I used LDA in GPAW to find which of 10 crystals of space group P4/mmm that contain carbon reaches a density of states near the Fermi level of 0.15 states/eV per atom. The tolerance was 0.01 states/eV per atom, and each run covered one candidate. From earlier calculations we have the volume per atom for each candidate:

```
candidate  volume per atom (Å³)
ZrTaC2                   11.476
TiTaC2                   10.258
HfTaC2                   11.302
TiCrCN                    8.806
HfTiC2                   10.950
ZrHfC2                   12.205
HfNbC2                   11.343
TiMoCN                    9.557
TaNbC2                   10.731
TiVCN                     8.912
```

The choice was guided by earlier results for crystals of space group P4/mmm that contain carbon. In those, a larger volume per atom mostly came with a lower density of states near the Fermi level.

TiMoCN came first. Its density of states near the Fermi level is 0.50 states/eV per atom. That is too high. So the next candidate has a larger volume per atom: HfNbC2, at 11.343 Å³. It gives 0.29 states/eV per atom. The value is too high. Next came ZrHfC2, with a larger volume per atom of 12.205 Å³. That gives 0.14 states/eV per atom. So this is the crystal that meets 0.15 states/eV per atom.